# Dependence of the net spin moment per atom of MnNi6Pt (Fm-3m) on share of Ni replaced by Co

Calculations with PW91 in VASP were used to find the share of Ni replaced by Co at which MnNi6Pt (Fm-3m) has a net spin moment per atom of 1.440 μB, within 0.030 μB. Before these calculations, the structures were relaxed with PBEsol, which is a different method. Only the settings 0, 33.3, 66.7, 83.3 and 100 % can be computed.

At 33.3 %, the first calculation gave 1.141 μB.

The result fell short of the target. A second run at 83.3 % was needed to see which way to move, and it gave 1.425 μB. This meets the tolerance. In total, the search required two runs.